### Band gap of Hf2SiSnO8 (I-4m2) as a function of biaxial strain in the (001) plane

Which biaxial strain in the (001) plane gives Hf2SiSnO8 (I-4m2) a band gap of 3.535 eV, to within 0.007 eV? Calculations with LDA in VASP 6.6.1 are used to find out. Consider only 0, +1, +2 and +3 %, since runs at any other setting are not possible here.

The first run, at 0 %, gives 3.577 eV.

At the outermost setting the value is too high. The remaining candidates all lie on one side, and the next is +2 %. This run gives 3.490 eV.

The line through the two most recent results meets the target at roughly +1.0 %. Rounded to an available setting, this is +1 %, giving 3.539 eV.

This lies within the tolerance, and the search ends.

The runs described above are listed below in the order in which they were made.

\begin{tabular}{lr}
\hline
strain (\%) & band gap (eV) \\
\hline
0 & 3.577 \\
2 & 3.490 \\
1 & 3.539 \\
\hline
\end{tabular}